Which of 10 films with (10-10) faces has an ionisation energy of 4.391 eV, within 0.060 eV? We calculate the ionisation energy for one candidate at a time with HSE06@PBE in GPAW. The geometries used here come from earlier relaxations with r2SCAN.

Previous calculations provide the band gap of each candidate. The table lists them.

<table>
<tr><th>candidate</th><th>crystal structure</th><th>film</th><th>band gap (eV)</th></tr>
<tr><td>CdPbSe2(10-10)</td><td>P6_3mc</td><td>7.3 Å</td><td>2.1</td></tr>
<tr><td>CsCdBr3(10-10)</td><td>P6_3/mmc</td><td>13.2 Å</td><td>4.2</td></tr>
<tr><td>BeS(10-10)</td><td>wurtzite</td><td>14.8 Å</td><td>4.6</td></tr>
<tr><td>ZnS(10-10)</td><td>P6_3mc</td><td>7.7 Å</td><td>2.1</td></tr>
<tr><td>CdPbSeS(10-10)</td><td>P6_3mc</td><td>7.1 Å</td><td>2.3</td></tr>
<tr><td>Ga2InP3(10-10)</td><td>P6_3mc</td><td>3.4 Å</td><td>2.8</td></tr>
<tr><td>MgZn2Cd3O6(10-10)</td><td>P31m</td><td>10.1 Å</td><td>2.3</td></tr>
<tr><td>Mg2SnS3(10-10)</td><td>P-3m1</td><td>16.4 Å</td><td>1.5</td></tr>
<tr><td>AlN(10-10)</td><td>wurtzite</td><td>10.8 Å</td><td>4.0</td></tr>
<tr><td>InP(10-10)</td><td>wurtzite</td><td>10.8 Å</td><td>1.6</td></tr>
</table>

Earlier results for films with (10-10) faces suggest a rule. Those with a larger band gap mostly show a higher ionisation energy, and this steers the choice.

For CdPbSe2(10-10), the first candidate, the calculation gives 5.739 eV.

This is too high, so the next candidate has a smaller band gap: Mg2SnS3(10-10), with 1.5 eV. It gives 4.390 eV.

With this result the target of 4.391 eV is met, and the search among the crystals is complete.